For GaP (zinc blende), which pressure gives a band gap of 1.43 eV, within 0.01 eV? We answer this with calculations in the unnamed code, using PBEsol. Only the settings -2, -1, 0, 0.9, 2.1, 4.5, 9, 15 and 22.5 GPa are available for calculation.

At 0 GPa, the starting point, the result is 1.45 eV. The result exceeds the target, but it does not tell us which way to go. A second run at 2.1 GPa gives 1.41 eV. A straight line through the last two runs reaches the target at about 1.05 GPa. The nearest available setting is 0.9 GPa, which gives 1.43 eV. This is within the tolerance of the target, and the search is complete.